It was to be determined at which share of Pb replaced by Al the bulk modulus of Pb (fcc) comes to 47.78 GPa within 0.40 GPa. Calculations were performed with Quantum ESPRESSO 7.5 at the PBEsol level. Calculations can be performed only at the following settings: 0, 25, 75 and 100 %.

A first calculation was made at 100 %, yielding 81.38 GPa.

A value above the target was obtained in the first run, which used a setting at one end of the range. The search is therefore continued on the one remaining side, with 25 %. The result is 47.93 GPa.

The target of 47.78 GPa is thus met within the tolerance, and the search is ended after two runs.